This section looks for the biaxial strain in its plane that brings the band gap of Sn4TeSe3 (single layer) to 2.32 eV within 0.02 eV. Each run is a G0W0@r2SCAN calculation in VASP 6.6.1. All structures used here were first relaxed with HSE06. The settings we are able to run are 0, +0.75, +1.5 and +2.25 %, and no others.

At 0 %, our first calculation gives 1.98 eV. The first run used the setting at one end of the range, and its result was too low. That leaves only the settings on one side, so the next run uses +1.5 %, which gives 2.25 eV. The last step went the right way but not far enough, so we go further, to +2.25 %. That gives 2.32 eV. This value is close enough to the target, and we stop after three runs.